Calculations with TASK in GPAW 26.7.0 are used to identify which of 13 crystals of four elements reaches a band gap of 2.193 eV, within 0.100 eV. The candidates are treated one at a time. The atomic positions and cell shapes come from a prior relaxation at the PBEsol level.

For each candidate, the mean atomic mass is available in advance, as shown here.

```
candidate           mean atomic mass (u)
Ba2HfTiO6 (P4/mmm)                    60
Cd2HgTe2Se (I-4m2)                   127
MgZnCdTe3 (P3m1)                      97
Pb6Te2SeS3 (P3m1)                    139
ZnCdSn2O6 (R3)                        51
KLiMgTe2 (I-4m2)                      65
HfZn2SnO6 (R3)                        52
Cd4TeSe2S (P3m1)                      96
K2LaCuCl6 (Fm-3m)                     49
Ca6AsP2I3 (C2/m)                      63
Cd6TeSe3S2 (P31m)                     92
KLiCdTe2 (I-4m2)                      83
Ba2CdWO6 (Fm-3m)                      67
```

Previous results for crystals of four elements reveal that the mean atomic mass and the band gap tend to move in opposite directions, those with a higher mean atomic mass mostly having a smaller band gap. This helps to narrow the search.

The first candidate is Cd2HgTe2Se, whose band gap comes out as 1.055 eV. Since the value is too low, the next candidate should have a lower mean atomic mass. Cd6TeSe3S2, with 92 u, gives 2.259 eV. With this value close to 2.193 eV, the search has found its crystal after two runs.